Determination of the biaxial strain in the (001) plane required for a target band gap in YBiSbBrO4 (I4/mmm)

Calculations at the PBEsol level with VASP 6.6.1 were used to find the biaxial strain in the (001) plane for which the band gap of YBiSbBrO4 (I4/mmm) equals 0.87 eV to within 0.02 eV. The search is limited to the values -0.75, 0, +0.75 and +1.5 %, at which calculations can be performed.

The first calculation, performed at 0 %, yielded 0.81 eV. The first result is below the target, so a second point at +1.5 % was calculated to find the direction of change. A value of 0.62 eV was obtained. A straight line through the last two runs reaches the target at about -0.47 %. The nearest available setting, -0.75 %, gave 0.91 eV. Although the target of 0.87 eV is bracketed by the results for the neighbouring settings -0.75 % and 0 %, both deviate from it by more than the tolerance. The best agreement is found for -0.75 %, with 0.91 eV. By linear interpolation, the target would be reached at roughly -0.45 %.